The 13 crystals that contain oxygen are searched for a longitudinal speed of sound of 6.37 km/s, within 0.20 km/s, by calculating one candidate at a time with MACE-MPA-0 in MACE 0.3.16. The candidates, with their known mean atomic mass:

```
candidate,structure,mean atomic mass (u)
LaYTi2O6,P4/mmm,42
Ge2CO6,C2,28
PdRh2O4,spinel,54
AlIn3Cd2O8,R-3m,52
NaRu2BiO6,R3,53
NaNbO3,cubic perovskite,33
SrZrO2,R3m,53
ScAl3O6,P-3m1,22
LuBi2ClO4,P4/mmm,87
Sr2HfTiO6,C2/m,50
Ca3Ru2O7,I4/mmm,36
Mg2Sc6O,Fm-3m,37
La3MgO,Pm-3m,91
```

For crystals that contain oxygen, earlier results link a higher mean atomic mass mostly to a lower longitudinal speed of sound. The search uses this to choose candidates.

La3MgO comes first and gives 3.95 km/s. This is too low, so a crystal with a lower mean atomic mass comes next: PdRh2O4, with 54 u. It gives 5.01 km/s. Too low, hence a lower mean atomic mass. Mg2Sc6O, at 37 u, gives 6.22 km/s. The result is within the tolerance, and this crystal is the one sought.